### Finding a crystal with a chosen minimum direct gap among crystals that contain silicon

Goal: a minimum direct gap of 1.8 eV, within 0.2 eV, among 13 crystals that contain silicon. Method: HSE06@PBE in GPAW 26.7.0, applied to one candidate after another. These calculations use structures that were relaxed with PBEsol.

Each candidate's mean atomic mass is known in advance, as follows:

```
candidate          mean atomic mass (u)
ZrSi5N8 (Pm)                         25
ZrSi3O8 (C2)                         25
SiSnC2 (P-4m2)                       43
KAlSiO4 (P6_3)                       23
ZnSiO3 (Cm)                          28
CdSiCS (P3m1)                        46
Zn2SiSnO6 (R3)                       37
SiGeSn2O8 (P3m1)                     39
SiTe2 (I-42d)                        94
SiGe2 (I4_1/amd)                     58
SiGe2SnO8 (P2/m)                     35
Si4GeSnN8 (P1)                       30
LaTaSi2O8 (I-4m2)                    42
```

Among crystals that contain silicon, a higher mean atomic mass mostly goes with a smaller minimum direct gap. Earlier results show this. It guides which candidate to try next.

The search begins with ZnSiO3, which gives 3.0 eV.

Too high. The next choice is LaTaSi2O8, whose mean atomic mass is higher, at 42 u. Its result is 5.1 eV.

The result for LaTaSi2O8 moved away from the target, against the rule of thumb. So the mean atomic mass is not all that counts. The search continues. We are above the target. We pick a crystal with a higher mean atomic mass. That is SiTe2, with 94 u, and it gives 1.9 eV.

With 1.9 eV, SiTe2 reaches the target of 1.8 eV. The search ends after three runs.